Task: find which of 14 crystals that contain boron had a maximum lasting d-shell moment of 0.21 μB, within 0.02 μB. The maximum lasting d-shell moment was calculated with PBEsol+DMFT in w2dynamics 1.1.5 on the bands of Quantum ESPRESSO 7.5, one candidate at a time. Before these runs, the structures had been relaxed using r2SCAN. DMFT describes the paramagnet at 600 K. The maximum instantaneous d-shell moment of each candidate was already known from earlier calculations:

| candidate | structure | max. instantaneous moment of a d shell (μB) |
|---|---|---|
| Co2B | Fddd | 1.50 |
| MoB2 | R-3m | 1.72 |
| Ni2B | I4/mcm | 1.04 |
| TiB2 | P6/mmm | 1.55 |
| TaVB4 | Pmma | 1.81 |
| ReMoB2 | I-4m2 | 1.71 |
| TaVB2 | Amm2 | 1.75 |
| VWB4 | Pmma | 1.80 |
| TaNb3B4 | Pm-3m | 1.64 |
| CrB | I4_1/amd | 1.87 |
| MoB3 | R-3m | 1.71 |
| CrB3 | R-3m | 1.85 |
| MnWB4 | P2_1/m | 2.17 |
| CuBC4N4 | P-43m | 0.35 |

Guide for the choice: in earlier results for crystals that contain boron, those with a larger maximum instantaneous d-shell moment mostly also had a larger maximum lasting d-shell moment.

Run 1 was on TiB2. The maximum lasting d-shell moment came to 0.06 μB. Since the value was too low, the next candidate needed a larger maximum instantaneous d-shell moment. TaVB4, at 1.81 μB, was run and gave 0.27 μB. The last two results, joined by a straight line, placed the target near a maximum instantaneous d-shell moment of 1.74 μB. The nearest candidate left, TaVB2 at 1.75 μB, was run next and gave 0.04 μB. Result too low. Moved to a larger maximum instantaneous d-shell moment with VWB4 (1.80 μB): 0.22 μB. Its result lay within the tolerance, so this was the crystal looked for. The search ended after four runs.